Among 10 crystals that contain cadmium, one is sought whose Young's modulus equals 50.95 GPa within 5.00 GPa. The candidates are calculated one after the other with MACE-MPA-0 in MACE. For each candidate, the formation energy has already been calculated. The values are as follows.

| candidate | structure | formation energy (eV/atom) |
|---|---|---|
| NaGaCd2 | F-43m | -0.05 |
| Zn2CdO3 | P6_3mc | -1.39 |
| Hf4Cd3SnO12 | Im-3 | -2.68 |
| CdPbS2 | P4/mmm | -0.46 |
| MgZn2CdO4 | P1 | -1.72 |
| Ti4CdP4S | I4/mmm | -0.66 |
| MgZnCdO3 | C2/m | -1.75 |
| Zn6Cd2Se3S5 | P3m1 | -0.72 |
| Mg3CdSn2O8 | Imm2 | -2.19 |
| Cd2AsI | R-3m | -0.26 |

The choice is guided by earlier results for crystals that contain cadmium: where the formation energy is higher, the Young's modulus mostly takes a smaller value. The first candidate is Cd2AsI, whose Young's modulus comes out as 17.34 GPa. The value is too low. Taking Ti4CdP4S next, whose formation energy is -0.66 eV/atom and thus lower, gives 53.96 GPa. This crystal therefore satisfies the condition, and the search ends after two runs.